The task was to find, by calculation with PBEsol in VASP 6.6.1, the share of S replaced by O at which AlAgS2 (I-42d) has a volume per atom of 14.2 Å³ within 0.4 Å³. Keep in mind that we can run it at 0, 25, 75 and 100 %, and at no other setting.

The first run, at 100 %, gave 12.5 Å³. Next comes 75 %, with a result of 14.3 Å³. The reason for this choice is that the first run, at an end of the available settings, gave a value that was too low, which leaves only one side open. That meets the target within the tolerance, so there was no need to go further. In all, the search used two runs. Interpolating between the runs, exactly 14.2 Å³ would be reached at about 76.4 %.